This example asks at which share of Te replaced by Se the volume per atom of ZnCd3Te3S (Amm2) equals 25.682 Å³, to within 0.200 Å³. We answer it by calculations in LAMMPS with Stillinger-Weber. Calculations are available only at the following settings: 0, 33.3, 66.7 and 100 %.

The search begins at 33.3 %, where the result is 28.365 Å³. This is too high, and a single run does not show which way to go. So a second run is made at 66.7 %. It gives 26.968 Å³. From a straight line through the two most recent results, the target lies at about 97 %. So the next run is at 100 %, the nearest available setting. It gives 25.596 Å³. This is within the tolerance of the target, so the search ends here.